For InP (zinc blende), which share of P replaced by Sb gives a density of 5.65 g/cm³, to within 0.05 g/cm³? Calculations with LDA, run in SIESTA, will tell us. Calculations are possible at 0, 25, 50, 75 and 100 %, but not at any setting in between.

We start at 50 %, which gives 5.43 g/cm³. This is too low. With only one run it is not clear which way to go, so a second run is made at 25 %. It gives 5.17 g/cm³. From a straight line through the two most recent points, the target lies near 71 %. At 75 %, the nearest available setting, the result is 5.64 g/cm³. As this falls within the tolerance, we stop the search, having made three runs in total.